### Biaxial strain in the (10-10) plane as a route to a target maximum zone-centre phonon frequency without LO shift in SiC (wurtzite)

The aim is to find the biaxial strain in the (10-10) plane at which SiC (wurtzite) has a maximum zone-centre phonon frequency without LO shift of 802 cm⁻¹, within 3 cm⁻¹. Each run is an AM05 calculation in SIESTA 5.4.2. Runs can only be done at -1.2, 0, +1.2 and +2.4 %.

The search starts at 0 %. The result is 833 cm⁻¹. Too high so far. To learn the direction, a second run is made at -1.2 %, giving 858 cm⁻¹. A straight line through the last two runs reaches the target at about +1.5 %. The nearest available setting is +1.2 %, which gives 810 cm⁻¹. The last step went the right way but not far enough. The next run, further on at +2.4 %, gives 793 cm⁻¹. The search ends without a match. Between +1.2 % and +2.4 %, two adjacent settings, the result passes 802 cm⁻¹, yet neither lands within the tolerance. +1.2 % comes closest, giving 810 cm⁻¹. Interpolating linearly between them gives a setting of about +1.8 %.